## Picking out one of the crystals of space group I-4 by its effective electron mass

Here 9 crystals of space group I-4 are screened for an effective electron mass of 0.222 mₑ, with a tolerance of 0.050 mₑ, by calculating one candidate after the other with r2SCAN in the unnamed plane-wave code.

For each candidate, the band gap is known from previous calculations and is shown below.

```
candidate   band gap (eV)
Cd2SiGeAs4          0.586
Hf2NbAlO8           3.475
InAg2BS4            1.466
TiSnS4              1.281
LaYV2O8             3.227
HfGe2SnO8           3.174
Ag2AsPN4            1.653
ZrSnS4              1.799
HfSnS4              1.899
```

For crystals of space group I-4, earlier results show that the effective electron mass is mostly larger where the band gap is larger, so the search follows that trend.

Ag2AsPN4 was calculated first and gives an effective electron mass of 0.303 mₑ.

Being too high, this calls for a candidate with a band gap that is smaller. InAg2BS4, at 1.466 eV, gives 0.199 mₑ.

This is the one we were after, which ends the search after two runs.